Search over biaxial strain in the (11-20) plane for a target density of AlCuO2 (P6_3/mmc)

The aim was to find the biaxial strain in the (11-20) plane at which the density of AlCuO2 (P6_3/mmc) reached 5.21 g/cm³, within 0.01 g/cm³. This was determined by calculations with PBEsol in VASP. Runs were possible only at the following settings: -3.6, -2.4, -1.2 and 0 %.

At 0 %, the initial calculation yielded 5.12 g/cm³. The current value was too low, and because stretching a crystal usually lowers its density, the search turned to the side this implied. At −2.4 % the result was 5.30 g/cm³. From a linear estimate based on the last two runs, the target was expected at about −1.2 %. The next run, at −1.2 %, gave 5.21 g/cm³. As this was within the tolerance, the search stopped at that point.